### A target effective hole mass among crystals that contain selenium

The workflow calculates the effective hole mass of 11 crystals that contain selenium, one at a time. It stops when a result lies within 0.020 mₑ of 0.116 mₑ. The calculations use PBEsol in FLEUR. PBE was used for an earlier relaxation of the crystal structures.

Earlier calculations provide the starting data. The table lists the minimum direct gap for each candidate.

```
candidate,minimum direct gap (eV)
Zn2CdSe3 (P3m1),0.58
ZnCdTeSe (P3m1),0.54
NaBiSeS (I4_1md),0.83
La2Se2S (P-6m2),1.51
PbSe (P6_3/mmc),1.11
PbSe (rock salt),0.35
BaLi2Se2 (I4/mmm),1.65
MgZnSe2 (P-4m2),1.61
Pb2SeS (Pmm2),0.38
Zn3SeS2 (P3m1),1.31
Sc2GeSe4 (I-4m2),0.67
```

For crystals that contain selenium, earlier results show a trend. Where the minimum direct gap is larger, the effective hole mass is mostly larger. The choice of candidates follows this trend.

Candidate one is Zn2CdSe3. It yields 0.181 mₑ.

Since the value is too high, the next crystal needs a smaller minimum direct gap. Pb2SeS has a minimum direct gap of 0.38 eV. Its calculated value is 0.121 mₑ.

This crystal is the one that was looked for. The search ends here.